Tuning the volume per atom of SiGe3O8 (Cmmm) by biaxial strain in the (001) plane

To determine the biaxial strain in the (001) plane that gives SiGe3O8 (Cmmm) a volume per atom of 9.14 Å³ (within 0.01 Å³), I performed calculations with PET-OMAD-S in UPET. The available data are limited to the settings 0, +0.5, +1 and +1.5 %.

A first calculation at +1.5 % yields 9.20 Å³.
The value so far is too high. Since stretching a crystal usually gives it more volume, I move to +0.5 %, which gives 9.07 Å³.
A linear estimate from the last two results places the target near +1.04 %. I therefore ran at +1 %, the closest setting available, which gives 9.14 Å³.
That is close enough to 9.14 Å³, and the search is complete.